Finding the thickness of a film with (10-10) faces that gives InAs (wurtzite) its target electron affinity

This memo tracks a search: for InAs (wurtzite), what thickness of a film with (10-10) faces brings the electron affinity to 4.108 eV within 0.040 eV? Each run uses PBEsol in GPAW 26.7.0. The settings available for runs are 3.7, 7.4, 11.1 and 14.9 Å, and only those.

Our first run is at 3.7 Å. It comes out at 3.696 eV.
Run one was already at the end of the range, and the value was too low. That leaves one direction to go, so the next run used 11.1 Å. Result: 4.292 eV.
The runs at 3.7 Å and 11.1 Å fall on either side of the target. A run at 7.4 Å, between the two, gives 4.109 eV.
Good enough: it is inside the tolerance band around 4.108 eV, so no further runs are needed.